The question was which of 8 films with (11-20) faces has a surface energy of 1.2 J/m², to within 0.1 J/m². I calculated the surface energy for one candidate at a time with MACE-MPA-0 in MACE.

For each candidate, the mean nearest-neighbour distance is known from earlier work, and I've listed it below.

| candidate | crystal structure | film | mean nearest-neighbour distance (Å) |
|---|---|---|---|
| NaInSe2(11-20) | R-3m | 5.9 Å | 2.7150 |
| ZrTiN2(11-20) | R-3m | 7.8 Å | 2.1053 |
| AlGaO3(11-20) | R3c | 7.3 Å | 1.8525 |
| AgAu2Pd(11-20) | P-6m2 | 5.8 Å | 2.7852 |
| TlBiS2(11-20) | R-3m | 8.3 Å | 2.7284 |
| SnPb3O6(11-20) | R-3 | 11.9 Å | 2.1304 |
| CdZnS2(11-20) | R3m | 8.0 Å | 2.3743 |
| AlNiCu2(11-20) | R-3m | 6.5 Å | 2.4735 |

I chose candidates with one trend in mind: in earlier results for films with (11-20) faces, those with a larger mean nearest-neighbour distance tend to have a lower surface energy. First up was ZrTiN2(11-20), at 2.4 J/m². Since the result is above the target, I picked NaInSe2(11-20), whose mean nearest-neighbour distance is larger, at 2.7150 Å. It came out at 0.4 J/m². A straight line through the last two results puts the target at a mean nearest-neighbour distance of about 2.4711 Å. Of those left, AlNiCu2(11-20) comes nearest with 2.4735 Å, and it gave 1.4 J/m². I've come to the end of the search without finding a match. Going by the results so far and the rule we've been searching by, the crystal we want should have a mean nearest-neighbour distance between 2.4735 Å and 2.7150 Å, but none of the candidates I haven't yet tried falls in that range. Over three runs in all, the nearest I got was AlNiCu2(11-20), at 1.4 J/m².